## Density of CoNi2PdSi8 (Cm) and the biaxial strain in the (001) plane required for a given value

This entry determines, by calculations with MACE-MPA-0 in MACE, the biaxial strain in the (001) plane that brings the density of CoNi2PdSi8 (Cm) to 4.98 g/cm³ within 0.01 g/cm³. Results can be obtained at -1.6, -0.8, 0, +0.8 and +1.6 % and at no other setting.

At 0 %, the starting point, the result is 5.02 g/cm³. The last value was too high, and stretching a crystal usually lowers its density. Accordingly, +1.6 % is tried next and yields 4.96 g/cm³. From the last two runs, a linear estimate puts the target at about +1.07 %. At +0.8 %, the nearest setting to this, the result is 4.99 g/cm³. The result meets the target within the tolerance, and the search stops here, after three runs.